The aim was to find the biaxial strain in the (0001) plane at which the strain normal to the plane of HfN (NiAs type) reached -1.198 %, within 0.100 %. This was determined by calculations with PBEsol in VASP. Only the settings -3, -1.5, +1.5 and +3 % were accessible to the calculations.

The initial setting was -1.5 %, for which 0.753 % was obtained. The current value was too high, and because a crystal that is stretched in a plane usually gets thinner across it, the search turned to the side this implied. At +1.5 % the result was -0.641 %.

From a linear estimate based on the last two runs, the target was expected at about +2.7 %. The next run, at +3 %, gave -1.234 %. This met the target of -1.198 % within the tolerance, and no further runs were made.